Search over strain along [001] under uniaxial stress for a target band gap of Mg2AsP7 (P1)

For Mg2AsP7 (P1), the strain along [001] under uniaxial stress is sought at which the band gap equals 1.02 eV to within 0.01 eV. The runs were made in VASP 6.6.1 with HSE06. For this question, results can be obtained at -3, -2, -1 and 0 % only.

A first run was made at 0 %, giving 1.09 eV. Since the first run, at an extreme setting, gave a value that was too high, the settings on one side only are left. The next run is made with -2 %, giving 1.02 eV. As the target is reached within the tolerance, the search is stopped. Two runs were made in all.